For CsNaPb2Br6 (P4/mmm), the pressure is varied until the density is 4.710 g/cm³ within 0.030 g/cm³. All runs use PBEsol in Quantum ESPRESSO. No settings other than 0, 1, 2 and 3 GPa are available for runs.

The search starts at 1 GPa, with a result of 4.529 g/cm³. The current value is too low. It is known that pressure raises the density. The next setting is therefore 2 GPa, giving 4.703 g/cm³. The result is within the tolerance, and the search stops.